Task: find the biaxial strain in the (100) plane at which MnCo6Pt (P4/mmm) has a maximum atomic spin moment of 1.529 μB (tolerance 0.040 μB). Calculations are run with PBE+rVV10L in VASP. The crystal structures had been relaxed beforehand with PBEsol. Runs are possible only at the following settings: -0.75, 0, +0.75 and +1.5 %.

Starting at 0 %, a value of 1.644 μB is found. Result too high. A second setting, +0.75 %, is tested to fix the direction. It gives 1.854 μB. A straight line through the last two runs reaches the target at about -0.41 %. The nearest available setting, -0.75 %, gives 1.512 μB. The value is within the tolerance, and the search was stopped here, after three runs.